Search among crystals of four elements for a set band gap

Question: which of 10 crystals of four elements has a band gap of 2.0 eV, within 0.2 eV? The band gap is calculated for one candidate at a time, with PBE in SIESTA. From previous calculations, the formation energy of each candidate is listed below.

```
candidate   structure  formation energy (eV/atom)
MnFeCo9Pt        P3m1                       0.026
Hf2Ti2VN5        R-3m                      -1.744
CaHfAl2O6         R32                      -3.195
YScP2O8         I-4m2                      -2.964
BaSrZr2O6       I-42m                      -3.478
Nb2IrWO8         Cmm2                      -2.005
Sr2RuPbO6      P4/mmm                      -1.697
HfAl2GeO6      P4/mmm                      -2.379
ScAl2Ga2N5        P-1                      -0.990
LaGaB2O6           R3                      -2.550
```

Among crystals of four elements, a higher formation energy mostly goes with a smaller band gap, according to earlier results. The choice follows this. Run 1 is Hf2Ti2VN5. Result: 0.0 eV. The result lies below the target. The next candidate therefore has a lower formation energy: CaHfAl2O6, at -3.195 eV/atom, which gives 3.8 eV. The last two results, joined by a straight line, point to a formation energy of about -2.508 eV/atom. Taking LaGaB2O6, at -2.550 eV/atom, gives 3.4 eV. To bring the value down, Nb2IrWO8 is chosen (formation energy -2.005 eV/atom, higher). Result: 0.0 eV. By a straight-line estimate the target lies at a formation energy of about -2.326 eV/atom. Next is HfAl2GeO6 (-2.379 eV/atom), the closest left: 2.0 eV. Match found. The search ends with this crystal.